To find the biaxial strain in the (010) plane that brings the in-plane stress of Si6GeSnO16 (C2) to −0.67 GPa (within 0.06 GPa), I ran a series of rigid-ion Morse calculations with LAMMPS. The choice is limited to -2, -1, +1 and +2 %, so any answer has to be one of those.

The run at +2 % is the starting point, and it yields 0.45 GPa. At this point the result is too high. The physics helps here: more stretching needs more tensile stress. So +1 % is the sensible next step, and it returns 0.25 GPa. Moving on in the same direction, to −1 %, gives −0.30 GPa. The linear estimate through the last two runs is about −2.3 %. Running the nearest setting, −2 %, gives −0.68 GPa. That meets the target within the tolerance, and the search ends here.